### Which share of Cl replaced by Br gives the formation energy we want for SrCaCl4 (R-3m)

For SrCaCl4 (R-3m) we search for the share of Cl replaced by Br that gives a formation energy of -2.54 eV/atom within 0.02 eV/atom. Each run is a MACE-MPA-0 calculation in MACE 0.3.16. Calculations can be done at 0, 25, 50, 75 and 100 %, and at no other setting.

Starting point: 75 %, which gives -2.28 eV/atom. Too high, but one point says nothing about the direction. A second run at 50 % gives -2.37 eV/atom. A linear estimate from the last two runs points to about 3 %. We run at the closest available setting, 0 %, and get -2.54 eV/atom. This is within the tolerance, and the search is complete after three runs.